## Tuning the mean nearest-neighbour distance of BaSi2 (CdI2 type) by strain along [0001] under uniaxial stress

The goal is a mean nearest-neighbour distance of 2.709 Å for BaSi2 (CdI2 type), within 0.001 Å. We vary the strain along [0001] under uniaxial stress and calculate with PBEsol in GPAW. Calculations are available only at -2.4, -1.2, 0, +1.2 and +2.4 %.

At 0 %, the result is 2.701 Å. The current result is too low. It is known that stretching a crystal usually moves its atoms apart. The search therefore moves to +2.4 %, which gives 2.709 Å. This is within the tolerance of the target, so the search stops.